The question for MoS2 (P6_3/mmc) is at which biaxial strain in the (0001) plane its mean nearest-neighbour distance reaches 2.386 Å, within 0.001 Å. We answer it with PBE+D3(BJ) calculations in VASP. We can run the calculation at -2, -1, 0, +1 and +2 %, but not at settings between these values.

The first run, at 0 %, gives 2.399 Å.

Our current value was too high. Physics helps here: stretching a crystal usually moves its atoms apart. That fixes the side of the next setting, −2 %, and the run there gave 2.386 Å. The value is within the tolerance, and we stopped the search at this point, after two runs in total.